This section determines the pressure at which NiSi2 (fluorite) attains a minimum optical phonon frequency of 309.2 cm⁻¹, with a tolerance of 0.9 cm⁻¹. All runs use PBE in VASP 6.6.1. The settings open to calculation are 0, 1.5, 3 and 4.5 GPa.

We begin at 0 GPa. The result is 296.8 cm⁻¹. With the first run at the edge of the range and its value too low, one side of the range is closed. The next run is at 3 GPa. Its value is 308.8 cm⁻¹. With this result the target is met within the tolerance. In total the search took two runs.